Among 14 crystals of space group R-3m that contain tellurium, we searched for one with a lattice parameter a of 4.3906 Å to within 0.0100 Å. Each candidate was calculated in turn with LDA as implemented in SIESTA 5.4.2.

Each candidate is listed below with its known mean atomic mass.

```
candidate    mean atomic mass (u)
Pb4Sb2Te2S5                   114
In3Te4                        122
TlBiTe2                       167
Hg2TeSe                       152
GeBi2Te4                      143
PdTe                          117
Bi2TeSe2                      141
InTe                          121
Sb8Te9                        125
Sb2Te2Se                      116
PbBi6Te10                     161
PbBi2Te4                      162
SnBi2Te4                      150
Sb2Te3                        125
```

The search is guided by a trend seen in earlier results for crystals of space group R-3m that contain tellurium. In these, a higher mean atomic mass is mostly accompanied by a larger lattice parameter a. Pb4Sb2Te2S5 was calculated first and gave a lattice parameter a of 4.1485 Å. With the result below the target, we turned to SnBi2Te4, whose mean atomic mass of 150 u is higher. It yielded 4.3958 Å. It is therefore the crystal that was looked for. The search required two runs.